Finding the pressure that gives RuAs2 (Pnnm) the wanted maximum zone-centre phonon frequency without LO shift

We want the pressure at which RuAs2 (Pnnm) has a maximum zone-centre phonon frequency without LO shift of 283.24 cm⁻¹, within 3.00 cm⁻¹. The calculations for this are done with MACE-MPA-0 in MACE. For this question, the runs are limited to 0, 4, 8 and 16 GPa. Other settings cannot be computed here.

Our first run is at 0 GPa. It gives 261.56 cm⁻¹. Here is what we know so far: the first run used the end of the range, and its value is too low. The remaining settings all lie on one side of it. Trying 4 GPa next, we get 275.17 cm⁻¹.

If we draw a straight line through the last two results, it hits the target at about 6.4 GPa. We run the nearest available setting, 8 GPa, and get 287.93 cm⁻¹. Neither 4 GPa nor 8 GPa gets within the tolerance, even though the target of 283.24 cm⁻¹ lies between their results and no setting lies between them. We take 8 GPa as the closest, with 287.93 cm⁻¹. For a rough idea, a straight line between the two results meets the target at about 6.5 GPa.